Given 9 crystals of two elements, we look for one whose maximum zone-centre phonon frequency without LO shift equals 1510.63 cm⁻¹ within 10.00 cm⁻¹, calculating candidates one by one with PBEsol+D3(BJ)-ATM in the unnamed code.

The table lists the volume per atom of every candidate, taken from earlier calculations.

| candidate | structure | volume per atom (Å³) |
|---|---|---|
| HgSe | zinc blende | 28.045 |
| ThO2 | fluorite | 14.120 |
| MgS | rock salt | 16.854 |
| MgF2 | rutile | 10.822 |
| BeS | zinc blende | 13.841 |
| MgCl2 | rutile | 21.020 |
| MgBr2 | rutile | 25.395 |
| AlCu | WC type | 12.783 |
| MgH2 | rutile | 9.750 |

In earlier results for crystals of two elements, crystals with a larger volume per atom mostly have a lower maximum zone-centre phonon frequency without LO shift. This rule, which applies to crystals of two elements, directs the search.

We begin with MgF2 and obtain 510.75 cm⁻¹. The result is below target, so a smaller volume per atom is called for. MgH2 has 9.750 Å³ and comes out at 1515.72 cm⁻¹. This is the required crystal. The search took two runs.